The target is an effective hole mass of 0.53 mₑ, within 0.01 mₑ. The candidates are 12 crystals that contain zinc. One candidate at a time is calculated with LDA in GPAW 26.7.0.

The band gap of every candidate is known from earlier calculations. It is listed below.

```
candidate    structure  band gap (eV)
MgZn2Se3          Imm2            1.6
CaZn2P2          P-3m1            0.6
MgZnSe2            R3m            1.6
Mg4ZnHgO6        P-3m1            1.3
Li2ZnSnS4        I-42m            1.7
Zn5CdSe3S3          Cm            1.0
Zn3BeSeS3         P3m1            2.4
ZnBeS2            P3m1            2.9
ZnGa2Se4           I-4            1.4
Zn5Hg3S8            Pm            0.7
ZnCd3S4           P3m1            1.1
Na4MgZn3As4      I-42m            0.5
```

Among crystals that contain zinc, a larger band gap mostly goes with a larger effective hole mass. This rule comes from earlier results. It is used to pick the next candidate.

First, MgZn2Se3 is calculated. It gives 0.29 mₑ. The value is too low. The search moves to a larger band gap. For Zn3BeSeS3, with 2.4 eV, the result is 0.44 mₑ. The last two results, joined by a straight line, suggest a band gap of about 2.9 eV. Among those left, ZnBeS2 (2.9 eV) is closest, and it gives 0.54 mₑ. This crystal meets the target of 0.53 mₑ. The search ends here.